For NaInO (P4/mmm), the in-plane stress is to be brought to 0.628 GPa, within 0.100 GPa, by choice of biaxial strain in the (001) plane. Each run is a calculation with PBE in Quantum ESPRESSO. Runs can be carried out at -1.5, -0.75, +0.75 and +1.5 % and at no other setting.

At +1.5 %, the first run yields 1.089 GPa. The last result is too high, and more stretching needs more tensile stress. Accordingly, +0.75 % is tried next. It yields 0.569 GPa.

The deviation from the target 0.628 GPa is within the tolerance. The search ends here. Interpolation places exactly 0.628 GPa at roughly +0.835 %.